Crystals of three elements: screening by effective electron mass

The aim is an effective electron mass of 0.32 mₑ, within 0.01 mₑ, among 10 crystals of three elements. Each candidate gets its own PBEsol calculation in GPAW.

The table below collects the minimum direct gap of each candidate, known from previous calculations.

```
candidate  structure  minimum direct gap (eV)
MgCN2           R-3m                      4.5
HfSnO4        I4_1/a                      3.1
Mg2SbCl          R3m                      0.7
Mg5CdO6         C2/m                      2.9
ZnCd2Te3      Cmc2_1                      0.8
SrMgO2        P4/mmm                      2.0
Na2CaSe2        Ibam                      2.1
GeSnS2            Pm                      0.8
CsRb3Se6          Cm                      0.9
RbHO          P2_1/m                      3.3
```

Guiding the choice: in earlier results for crystals of three elements, those with a larger minimum direct gap mostly had a larger effective electron mass.

GeSnS2 is calculated first and gives 0.19 mₑ. Below target, so the next pick is Na2CaSe2, whose minimum direct gap, 2.1 eV, is larger. Result: 0.27 mₑ. A linear estimate from the last two results places the target near a minimum direct gap of 2.9 eV. The closest remaining candidate is Mg5CdO6 (2.9 eV), which gives 0.32 mₑ. Found it. This crystal meets the tolerance after three runs.